## A crystal with a set minimum optical phonon frequency, sought among crystals that contain silicon

Which of 12 crystals that contain silicon has a minimum optical phonon frequency of 128 cm⁻¹, to within 6 cm⁻¹? To answer this, the minimum optical phonon frequency is calculated for one candidate at a time, with PBE in GPAW.

The following table shows the bulk modulus of the candidates, as found in earlier calculations.

```
candidate	structure	bulk modulus (GPa)
CoRuSi2	P4/mmm	232.13
WSiGe	I4mm	195.73
Si3Ge7	R3m	68.88
SiGe	Cm	74.85
SiC	P6_3mc	213.99
Si2GeSn3	P3m1	52.31
ZrSiS	P4/nmm	127.40
Ta2VSi6	C222	180.02
Si3Sn	R3m	68.75
MoSiC2	P-4m2	205.01
SiGeSn2O8	Immm	207.73
SnSiO4	Cmmm	223.71
```

The choice is guided by earlier results for crystals that contain silicon, in which those with a higher bulk modulus mostly have a higher minimum optical phonon frequency as well.

We start with SiGe. Its minimum optical phonon frequency is 89 cm⁻¹. The result is below the target. We therefore move to a higher bulk modulus and take ZrSiS (127.40 GPa), which gives 130 cm⁻¹. This crystal meets the requirement, and the search is complete.